Which strain along [001] under uniaxial stress gives ZrO2 (P4_2/nmc) the required volume per atom

PET-MAD-S 1.6 calculations in UPET locate the strain along [001] under uniaxial stress that gives ZrO2 (P4_2/nmc) a volume per atom of 11.394 Å³, within 0.007 Å³. The available runs cover -0.5, 0, +0.5 and +1 % and no settings in between.

At 0 %, the first run yields 11.303 Å³.

The current result is too low, and stretching a crystal usually gives it more volume. The search therefore tries +1 % next and obtains 11.393 Å³.

That meets the target of 11.394 Å³ within the tolerance, and the search stops.